To establish the pressure that gives MnNi (CsCl type) a density of 7.998 g/cm³ (tolerance 0.030 g/cm³), a series of PBEsol calculations was performed with VASP. Runs are available at 0, 5, 10 and 15 GPa and at no other settings.

The search started at 10 GPa, where the value obtained was 8.394 g/cm³. The current result was too high, and given that pressure raises the density, the appropriate next setting was 5 GPa. This run returned 8.201 g/cm³.

From a linear estimate through the last two runs, the target should be reached at roughly -0.3 GPa. At 0 GPa, the closest accessible setting, the value was 7.991 g/cm³. With this value inside the tolerance, the search was concluded.